At which biaxial strain in the (001) plane does the minimum optical phonon frequency of WSiGe (I4mm) reach 165.7 cm⁻¹, within 0.9 cm⁻¹? Calculations with PBE in GPAW 26.7.0 answer this. Runs are possible at -0.75, 0, +0.75 and +1.5 % and at no other setting.

Starting at 0 %, we obtain 178.2 cm⁻¹.

The value is above the target. With only one run, the direction is not yet known, so we try −0.75 % as well and obtain 183.9 cm⁻¹.

A straight line through the last two runs reaches the target at about +1.64 %. The nearest available setting is +1.5 %, which gives 166.2 cm⁻¹.

The search is therefore complete after three runs, with the result within the tolerance.